Searching crystals of space group Fm-3m for a given effective electron mass

Among 10 crystals of space group Fm-3m I want to find one with an effective electron mass of 0.50 mₑ, within 0.07 mₑ. The effective electron mass is computed with PBE in SIESTA for one candidate after another. Before these calculations, the structures had been relaxed with another method, namely PBEsol.

From earlier calculations I already know the band gap of each candidate:

```
candidate  band gap (eV)
Mg2HfTiO6            1.2
Ba2TaAlO6            3.6
HfTiGe2O6            1.7
Sr2ZrPbO6            2.6
Ba2TiPbO6            1.4
Ca2LaNbO6            3.0
La2ScAlO6            3.2
BaSrZr2O6            3.2
Rb2KCrF6             2.5
Sr2CdWO6             3.0
```

For crystals of space group Fm-3m, I know from earlier results that the effective electron mass mostly rises with the band gap. Where I need a larger effective electron mass, I pick a candidate whose band gap is larger.

To begin, I calculate Ba2TaAlO6 and obtain an effective electron mass of 0.82 mₑ.

Too high, then. I move to BaSrZr2O6, whose band gap is smaller at 3.2 eV, and get 0.48 mₑ.

This is close enough to the target of 0.50 mₑ, so I stop here with this crystal after two runs.